# The share of As replaced by P that gives InBAs2 (P-4m2) a chosen density

For InBAs2 (P-4m2), the aim is to locate the share of As replaced by P at which the density equals 5.500 g/cm³ within 0.060 g/cm³. The runs below were done with PBE in VASP 6.6.1. For this question the available runs cover 0, 25, 50, 75 and 100 % only.

The opening run is made at 75 % and comes out at 4.647 g/cm³. That falls short of the target, but one run alone does not reveal the direction to take. A second run at 25 % yields 5.230 g/cm³. A linear estimate from the last two results puts the target near 2 %, so the next run is at 0 %, the closest setting available, and gives 5.480 g/cm³. The value is close enough to the target of 5.500 g/cm³, which ends the search after three runs.